# The pressure at which Co2NiRuSi8 (Cm) reaches a chosen volume per atom

At which pressure does the volume per atom of Co2NiRuSi8 (Cm) come to 13.30 Å³, within 0.04 Å³? This is determined here with optB88-vdW calculations carried out in VASP. The calculations are possible at the settings 0, 4, 8 and 12 GPa and at no others.

Starting at 0 GPa, the calculation returns 13.64 Å³.

Pressure lowers the volume per atom, as is known from physics. With the current value too high, this fixes the side on which the next setting lies, and 4 GPa was therefore run. Its result was 13.31 Å³. This is close enough to the target to end the search, which took two runs in total.